### Which strain along a shortest lattice vector under uniaxial stress gives the wanted ionisation energy for As2Se3 (single layer)

For As2Se3 (single layer), I need the strain along a shortest lattice vector under uniaxial stress that brings the ionisation energy to 5.348 eV, within 0.005 eV. The runs use LDA in GPAW. I relaxed all crystal structures with PBEsol before these calculations. Runs are possible at -1.6, -0.8, 0, +0.8 and +1.6 % only.

The first run, at 0 %, gives 5.403 eV. Too high, direction unknown. I try +0.8 % and get 5.434 eV. The last two points, joined by a straight line, put the target near -1.42 %. Closest available: -1.6 %. It gives 5.349 eV. This is close enough to 5.348 eV. The search ends after three runs.